The aim of this search is to find which of 10 crystals that contain germanium has a density of states near the Fermi level of 0.09 states/eV per atom, within 0.02 states/eV per atom. The density of states near the Fermi level is calculated with SCAN in VASP 6.6.1 for one candidate at a time. The following table collects the volume per atom of every candidate, taken from earlier calculations.

\begin{tabular}{lrr}
\hline
candidate & structure & volume per atom (Å³) \\
\hline
TiNbGe4 & F222 & 15.9 \\
SrMg2InGe & I4mm & 25.2 \\
Si3Ge2SnC2 & Pmm2 & 16.6 \\
Ru6SiGe2 & P-6 & 13.8 \\
Ti2SiGe & Pmma & 17.2 \\
SiGeSn & P3m1 & 25.7 \\
WGeC2 & P-4m2 & 12.8 \\
Nb3Ge & Cu3Au type & 17.2 \\
Ge2Pb5C3 & P3m1 & 23.8 \\
NbWSi2Ge2 & P4mm & 14.7 \\
\hline
\end{tabular}

For crystals that contain germanium, it is known from earlier results that the volume per atom and the density of states near the Fermi level mostly move in opposite directions: those with a larger volume per atom tend to have a lower density of states near the Fermi level. This served as a guide in choosing.

1. The search begins with Ti2SiGe, for which the calculation gives 0.40 states/eV per atom.
2. The value exceeds the target, and the search therefore moves to a larger volume per atom. For SrMg2InGe, with a volume per atom of 25.2 Å³, the result is 0.26 states/eV per atom.
3. As this is above the target, the next candidate is SiGeSn, whose volume per atom of 25.7 Å³ is larger. Its calculation yields 0.02 states/eV per atom.

At this point the search comes to an end without a match. Taken together, the results so far and the rule that guided the search place the wanted crystal at a volume per atom between 25.2 Å³ and 25.7 Å³, yet none of the candidates not yet tried falls in that interval. The closest result was that of SiGeSn, at 0.02 states/eV per atom.